## Screening crystals that contain hydrogen for a target Fermi velocity

Among 10 crystals that contain hydrogen, which one has a Fermi velocity of 7.166 ×10⁵ m/s? The tolerance is 0.100 ×10⁵ m/s. Candidates are calculated one after another with LDA in GPAW.

The candidates and their volumes per atom, known from earlier calculations, are shown in the table below.

| candidate | structure | volume per atom (Å³) |
|---|---|---|
| HS | zinc blende | 10.02 |
| LaH2 | fluorite | 14.30 |
| HfH2 | I4/mmm | 8.31 |
| TaH2 | fluorite | 7.42 |
| LuH2 | fluorite | 9.86 |
| ScH2 | fluorite | 8.53 |
| VH2 | fluorite | 5.90 |
| Hg2H | CdI2 type | 16.37 |
| TiH2 | fluorite | 6.82 |
| NbH2 | fluorite | 7.51 |

Within crystals that contain hydrogen, the volumes per atom and Fermi velocities from earlier results mostly rise together. A larger volume per atom thus points to a higher Fermi velocity. This guides which candidate is tried next. We start with ScH2. The calculation gives 5.657 ×10⁵ m/s. The target is higher than this result. A candidate with a larger volume per atom is therefore chosen. LuH2, at 9.86 Å³, gives 7.180 ×10⁵ m/s. This crystal fulfils the target of 7.166 ×10⁵ m/s. The search is complete.